We are looking among 10 crystals of space group P6_3/mmc for one with a minimum direct gap of 3.64 eV, give or take 0.10 eV. Each candidate is calculated separately with optB88-vdW in CP2K 2026.2. Earlier calculations give the volume per atom of each candidate. The table below lists them.

| candidate | volume per atom (Å³) |
|---|---|
| Na3Sb | 29.50 |
| BN | 9.06 |
| AlAuO2 | 11.44 |
| InSe | 31.01 |
| Li3Sb | 19.90 |
| Si | 20.36 |
| GaInO3 | 12.06 |
| LiTaSe2 | 18.35 |
| LiH | 9.64 |
| NaS | 22.31 |

We can use what is known for crystals of space group P6_3/mmc. In earlier results, those with a larger volume per atom mostly had a smaller minimum direct gap, so that is how we pick. For GaInO3, the first candidate, the minimum direct gap is 1.44 eV. Below the target, so a smaller volume per atom is next: BN with 9.06 Å³. Result: 3.65 eV. The search stops with this crystal, since it is the one we were looking for.